This search asks which share of Cs replaced by Rb gives CsO (Immm) an effective hole mass of 2.402 mₑ, to within 0.040 mₑ. Each step is a PBEsol calculation in the unnamed code. Only the settings 0, 16.7, 50, 83.3 and 100 % are available for calculation.

At 50 %, the calculation returns 1.785 mₑ.

The value falls short, but a single point gives no direction. A second run at 83.3 % yields 2.316 mₑ.

That step helped but fell short, and the next run goes further, to 100 %, yielding 2.421 mₑ.

That meets the target of 2.402 mₑ within the tolerance, so no further runs are needed.